We search 8 point defects in crystals that contain arsenic for a change in volume per atom of −0.4 %, within 0.1 %, running rev-vdW-DF2 in VASP on a single candidate at each step.

The following table lists the distance to the site's neighbours for each candidate, taken from earlier calculations.

```
candidate   crystal structure                                              defect  mean distance to neighbours (Å)
Ge2BiAsTe5               P3m1                                              20% Br                            3.107
Fe2AsCl                  P4mm                                               25% S                            2.224
As                       R-3m  3.12% Pb, +2.4% biaxial strain in the (0001) plane                            2.833
As4SeS                   P3m1                           I-doped, cell of 36 atoms                            3.056
Fe2AsI                   P4mm                                            12.5% Sn                            2.635
Ge2SbAsTe5               P3m1                                                5% I                            3.209
As5P                     Aem2                          Se-doped, cell of 36 atoms                            2.582
BAs                  P6_3/mmc                           C-doped, cell of 48 atoms                            1.558
```

Earlier results for point defects in crystals that contain arsenic show that those with a larger distance to the site's neighbours mostly have a larger change in volume per atom. This guides the choice of the next candidate.

For the first candidate, I-doped As4SeS, the calculation yields a change in volume per atom of 3.1 %.

Since the value is too high, the next choice is Fe2AsCl with 25% S, with a smaller distance to the site's neighbours of 2.224 Å. The calculation returns −1.6 %.

From a straight line through the two latest points, the target lies at a distance to the site's neighbours of about 2.436 Å. Among the rest, Se-doped As5P with 2.582 Å is closest. It returns −0.4 %.

The search therefore ends with this crystal as the one sought.